This entry records a search among 11 crystals that contain aluminium for one with a band gap of 1.849 eV, to within 0.200 eV. Candidates are calculated one after another using r2SCAN in VASP 6.6.1. The crystal structures were relaxed beforehand with PBEsol.

For all candidates, the mean atomic mass is available in advance. The values are as follows.

```
candidate          mean atomic mass (u)
AlAuSe2 (P3m1)                    95.47
ZrHf2Al (Pmm2)                   118.80
TaAl6W (P4/mmm)                   65.84
YAlSi2O7 (C2)                     25.82
Al2GaInN4 (P2/m)                  36.82
NbCrAlC (P-6m2)                   45.97
Al2AsPO8 (I-4)                    23.99
YAl3N4 (P3m1)                     28.23
Al2GaInS6 (P-3m1)                 43.09
YAlIn2N4 (R3m)                    50.19
Al2GaBAs4 (P3m1)                  54.27
```

For crystals that contain aluminium, previous results indicate that the band gap is mostly smaller when the mean atomic mass is higher. This is used to order the candidates.

For YAl3N4, the first candidate, the calculation gave 2.768 eV.

The result exceeds the target. The next candidate is therefore Al2GaInS6, whose mean atomic mass is higher at 43.09 u. Its result was 1.242 eV.

Drawing a straight line through the previous two results pointed to a mean atomic mass of about 37.18 u. Among those left, Al2GaInN4 (36.82 u) was closest. Its result was 1.982 eV.

Al2GaInN4 gives 1.982 eV, which satisfies the target of 1.849 eV. This concludes the search, which required three runs.